Dependence of the volume per atom of BaCaMg4As4 (P2/m) on the biaxial strain in the (001) plane

Calculations with PBEsol, performed in Quantum ESPRESSO, are used to find the biaxial strain in the (001) plane at which BaCaMg4As4 (P2/m) has a volume per atom of 24.714 Å³, allowing a deviation of 0.050 Å³. Calculations are available only at the settings -2.4, -1.6, -0.8 and 0 %.

At -1.6 %, the first calculation yields 24.276 Å³. It is established that stretching a crystal usually gives it more volume. Since the value so far is too low, the search moved to -0.8 %, where the calculation gave 24.550 Å³. A straight line through the last two runs reaches the target at about -0.32 %. The nearest available setting is 0 %, which gives 24.825 Å³. No available setting meets the tolerance. The settings -0.8 % and 0 % are neighbours, and the target of 24.714 Å³ lies between their results, but neither result is close enough. The closer of the two is 0 %, with 24.825 Å³. A straight line between the two results reaches the target at about -0.32 %.

The table below lists all runs described above, in the order in which they were carried out.

\begin{tabular}{lr}
\hline
strain (\%) & volume per atom (Å³) \\
\hline
-1.6 & 24.276 \\
-0.8 & 24.550 \\
0 & 24.825 \\
\hline
\end{tabular}